# Which of the crystals that contain chromium has the wanted mean nearest-neighbour distance

The mean nearest-neighbour distance is to be 2.74 Å, within 0.03 Å, for one of 9 crystals that contain chromium. Candidates are calculated singly with PBE, using GPAW. For every candidate the mean atomic mass is known in advance:

| candidate | mean atomic mass (u) |
|---|---|
| CrGa2B2 (Imm2) | 42.6 |
| BaCr2As2 (I4/mmm) | 78.2 |
| V2CrFe (P4/mmm) | 52.4 |
| Cr2TeSe (P-3m1) | 77.6 |
| ZnCrAlFe (P4mm) | 50.1 |
| TaCrN2 (P-6) | 65.2 |
| TaCrCN (Pmm2) | 64.7 |
| CrW7 (C2/m) | 167.4 |
| TiCrS2 (P-3m1) | 41.0 |

For crystals that contain chromium, earlier results show the mean nearest-neighbour distance is mostly larger where the mean atomic mass is higher. That points the way.

We begin with BaCr2As2, which gives 2.68 Å. Since the value falls short of the target, we choose a higher mean atomic mass: CrW7 (167.4 u), which gives 2.72 Å. That matches the target within the tolerance, and the search is complete after two runs.